The biaxial strain in the (0001) plane at which the volume per atom of MgNi2Te3 (P6_322) reaches 21.037 Å³ within 0.020 Å³ is sought. It is determined by r2SCAN calculations with the unnamed plane-wave code. Calculations can be carried out only at -1.6, -0.8, 0, +0.8 and +1.6 %.

The calculation at 0 % yields 20.903 Å³. It is known that stretching a crystal usually gives it more volume. With the current value too low, +0.8 % was therefore chosen next, and 21.032 Å³ was obtained. This result lies within the tolerance of the target value, so no further runs were made.